Choice of biaxial strain in the (0001) plane for a target density in WC (WC type)

For WC (WC type), the density is to be brought to 15.04 g/cm³, within 0.05 g/cm³, by choice of biaxial strain in the (0001) plane. Each run is a calculation with PET-OMAD-S in UPET. The set of settings for which results can be obtained is limited to -1.5, 0, +1.5 and +3 %.

The first run, at -1.5 %, gives 16.12 g/cm³.

The current result is too high. It is known that stretching a crystal usually lowers its density. The search therefore moves to 0 %, which yields 15.76 g/cm³.

From the last two runs, a straight line puts the target near +3.0 %. Taking the closest setting, +3 %, gives 15.05 g/cm³.

The tolerance is met, so no further run is needed.